**Search among crystals that contain carbon for a set mean nearest-neighbour distance**

Search among 10 crystals that contain carbon for a mean nearest-neighbour distance of 1.32 Å, tolerance 0.03 Å. Method: PET-MAD-S 1.6+D3(BJ) in UPET, one candidate per run.

Known mean atomic mass for all candidates:

| candidate | structure | mean atomic mass (u) |
|---|---|---|
| HC4BrN | P-1 | 20.42 |
| Si6SnC7 | R3m | 26.52 |
| FeC5O5 | C2/c | 17.81 |
| H5C9SClO | P-1 | 11.57 |
| SiC | P6_3mc | 20.05 |
| Si6GeC5 | P31m | 25.10 |
| TiSi4C5 | R3m | 22.03 |
| Si4GeC5 | P3m1 | 24.50 |
| H2C3S2 | P2_1/c | 14.60 |
| GeC | zinc blende | 42.32 |

In earlier results for crystals that contain carbon, mean atomic mass and mean nearest-neighbour distance mostly rise together. A higher mean atomic mass points to a larger mean nearest-neighbour distance. The next candidate is picked on that basis.

1. Run 1 is H5C9SClO. The mean nearest-neighbour distance comes out at 1.27 Å.
2. Too low. Next is a crystal with a higher mean atomic mass: FeC5O5, at 17.81 u. It gives 1.20 Å.
3. FeC5O5 went the wrong way. So the mean atomic mass is not all that counts. We go on. Since the value is too low, a candidate with a higher mean atomic mass follows, namely HC4BrN with 20.42 u. The calculation gives 1.34 Å.

This crystal fits the target 1.32 Å. The search ends here, after three runs.